## Searching crystals of space group P3m1 that contain sulfur for a target maximum zone-centre phonon frequency without LO shift

Among 14 crystals of space group P3m1 that contain sulfur, we look for a crystal whose maximum zone-centre phonon frequency without LO shift equals 349 cm⁻¹ within 10 cm⁻¹. Each candidate is calculated in turn with PET-OMat-S+D3(BJ) in UPET.

Earlier calculations report the mean nearest-neighbour distance of all candidates, and the table below summarises these values.

| candidate | mean nearest-neighbour distance (Å) |
|---|---|
| Ga4SeS3 | 2.3787 |
| ZrHf2Se5S | 2.6455 |
| Zn3CdSe2S2 | 2.4111 |
| WMoSe2S2 | 2.4577 |
| HfSnSe3S | 2.6544 |
| Ga4In4Se5S3 | 2.5259 |
| Zn2BeS3 | 2.2048 |
| Mg3Zn3Te5S | 2.6056 |
| Zn3HgS4 | 2.3518 |
| TiSnS4 | 2.4973 |
| Zn6Te2Se3S | 2.4548 |
| HgPbS2 | 2.5960 |
| Be3HgSeS3 | 2.1536 |
| Sn4Se3S5 | 2.6351 |

Among crystals of space group P3m1 that contain sulfur, a larger mean nearest-neighbour distance mostly goes with a lower maximum zone-centre phonon frequency without LO shift in earlier results. We use this trend to choose the next candidate.

1. For Ga4In4Se5S3, the first candidate, we obtain a maximum zone-centre phonon frequency without LO shift of 303 cm⁻¹.
2. Since the result is too low, the next candidate has a smaller mean nearest-neighbour distance. For Zn6Te2Se3S (2.4548 Å), we obtain 315 cm⁻¹.
3. A linear estimate from the last two points suggests a mean nearest-neighbour distance near 2.2534 Å. The closest remaining candidate is Zn2BeS3, at 2.2048 Å, giving 596 cm⁻¹.
4. The last two results place the target at a mean nearest-neighbour distance of about 2.4246 Å on a straight line. Nearest among the remaining crystals is Zn3CdSe2S2 (2.4111 Å), which gave 320 cm⁻¹.
5. The straight line through the last two results meets the target at a mean nearest-neighbour distance of about 2.3894 Å, so Ga4SeS3, with 2.3787 Å, comes next. It gives 348 cm⁻¹.

This crystal meets the requirement, and no further candidates need checking.